Target: a volume per atom of 33.7 Å³ ± 0.1 Å³ for Cd4Te2SeS (R3m). Setting varied: biaxial strain in the (0001) plane. Method: PBE, run in VASP. The accessible settings are limited to 0, +1.5, +3 and +4.5 %.

At 0 % the first run gives 31.9 Å³.
So far the value is too low, and stretching a crystal usually gives it more volume. Hence the next run uses +3 %. Result: 33.1 Å³.
The last two runs give a linear estimate of about +4.5 %. At +4.5 %, the nearest available setting, the result is 33.7 Å³.
The result is close enough to 33.7 Å³, and the search is complete after three runs.